Finding the pressure at which GeO2 (rutile) reaches a target volume per atom

At which pressure does the volume per atom of GeO2 (rutile) reach 9.21 Å³, within 0.01 Å³? This question is answered by calculations with rigid-ion Morse in LAMMPS. Runs are available at 0, 1.5, 3 and 6 GPa and at no other settings.

The first run, at 0 GPa, gives 9.40 Å³. The value obtained so far is too high. Since pressure lowers the volume per atom, the next run uses 3 GPa, which gives 9.31 Å³. The last two runs suggest, by a linear estimate, a setting of about 6.3 GPa. The closest one available is 6 GPa, and it yields 9.21 Å³. This agrees with the target of 9.21 Å³ within the tolerance, which concludes the search after three runs.